# Mg3As2 (Pn-3m): the share of As replaced by Sb needed for a target formation energy

At which share of As replaced by Sb does the formation energy of Mg3As2 (Pn-3m) reach -0.30 eV/atom, within 0.01 eV/atom? SCAN calculations in VASP answer this. Calculations are available only at 0, 25, 50, 75 and 100 %.

Run one, at 50 %: -0.43 eV/atom. Below the target, and with one run the way to go is unclear. The run at 0 % gives -0.57 eV/atom.

A straight line through the last two runs reaches the target at about 96 %. The nearest available setting, 100 %, gives -0.30 eV/atom. That result meets the target of -0.30 eV/atom within the tolerance. The search stops after three runs.

For reference, the full set of runs follows in chronological order.

| share replaced (%) | formation energy (eV/atom) |
|---|---|
| 50 | -0.43 |
| 0 | -0.57 |
| 100 | -0.30 |